A crystal with a chosen band gap among crystals of three elements

Among 8 crystals of three elements, one with a band gap of 0.850 eV is sought. The tolerance is 0.080 eV. Candidates are calculated one after the other with r2SCAN+D3(BJ) in VASP. All structures had first been relaxed with HSE06. For all candidates, the mean atomic mass is known in advance. The values follow.

```
candidate         mean atomic mass (u)
AlInP2 (I-42d)                   50.94
CuInS2 (I-42d)                   60.62
Ga4SbP3 (P6_3mc)                 61.70
SrSnO3 (I4/mcm)                  50.87
Ga2SbP (Pmc2_1)                  73.05
AlSiP3 (Pnma)                    29.60
CdCN2 (R-3m)                     38.11
HgCN2 (R-3m)                     60.15
```

Earlier results for crystals of three elements show a trend. Those with a higher mean atomic mass mostly have a smaller band gap. This guides the choice. The rule applies only to crystals of three elements.

First candidate: AlInP2. The calculation gives 1.992 eV. The result is too high. Next comes Ga2SbP, with a higher mean atomic mass of 73.05 u. Its value is 0.500 eV. The result is below the target. So a crystal with a lower mean atomic mass comes next: Ga4SbP3, at 61.70 u. It yields 0.865 eV. This is the crystal sought. The search is complete.